The question in this part is which of 10 crystals that contain iodine has an effective hole mass of 0.951 mₑ, within 0.040 mₑ, where the effective hole mass is calculated for one candidate at a time with r2SCAN in VASP. The following table summarises the band gap of each candidate as known from earlier calculations.

| candidate | band gap (eV) |
|---|---|
| CsMnI3 (P6_3/mmc) | 2.81 |
| Cs2TeI3Cl3 (Fmm2) | 1.89 |
| RbICl2 (R-3m) | 2.42 |
| CsSnI2Br (Imma) | 0.46 |
| Bi4PIO4 (C2/m) | 0.74 |
| Ba2HI2F (P2_1/m) | 3.94 |
| CsI (CsCl type) | 4.49 |
| Cs2AgSbI6 (Fm-3m) | 0.60 |
| PbP2H5CI3 (Amm2) | 1.09 |
| KAgI2 (P-3m1) | 2.84 |

Since earlier results for crystals that contain iodine show that a larger band gap generally comes with a larger effective hole mass, this was used as a guide in the search.

I started with RbICl2, and its effective hole mass comes out as 1.352 mₑ.

The result is too high, which points to a smaller band gap. The next candidate is therefore PbP2H5CI3, with a band gap of 1.09 eV, and it gives 0.736 mₑ.

Drawing a straight line through the last two results, the target would be reached at a band gap of about 1.55 eV, so the nearest remaining candidate, Cs2TeI3Cl3 (1.89 eV), was calculated next and gives 1.285 mₑ.

After three runs, the search ends without a match. Judging from the results so far and the rule that guided the search, the crystal we are looking for should have a band gap between 1.09 eV and 1.89 eV, yet none of the candidates still untried falls in that range. The closest result came from PbP2H5CI3, with 0.736 mₑ.